## Searching among crystals that contain phosphorus for a crystal with a given bulk modulus

Here I look among 12 crystals that contain phosphorus for one with a bulk modulus of 73.1 GPa within 4.0 GPa, calculating each candidate in turn with PET-OMat-S+D3(BJ) in UPET 0.3.1. Here is the volume per atom of each candidate as known from earlier calculations.

```
candidate,structure,volume per atom (Å³)
Ga3AsP2,Imm2,21.039
KCdP,P4/nmm,24.936
In3AsP2,Cc,26.520
As3PSe6,Pm,22.664
B3AsP2,Imm2,12.095
AlGa2AsP2,Cm,21.035
Al4GaInP6,P3m1,21.049
Cd2PI,R3m,31.198
LuNiP,half-Heusler,16.050
MgPbP2,I-42d,26.073
Al12BiSb2As3P6,P1,23.036
Al3As2P,P3m1,21.893
```

Among crystals that contain phosphorus, a larger volume per atom has mostly gone with a lower bulk modulus in earlier results, and this guides my choice.

1. The first candidate is In3AsP2. Its bulk modulus is 60.6 GPa.
2. To bring the value up I need a smaller volume per atom, so I calculate MgPbP2 (26.073 Å³) and find 52.0 GPa.
3. Contrary to the rule of thumb, MgPbP2 brings me further from the target. I note that the volume per atom is not all that counts and carry on. Since that falls short, I pick Al12BiSb2As3P6, with the smaller volume per atom of 23.036 Å³. Its result is 71.3 GPa.

This crystal meets the requirement, and the search ends.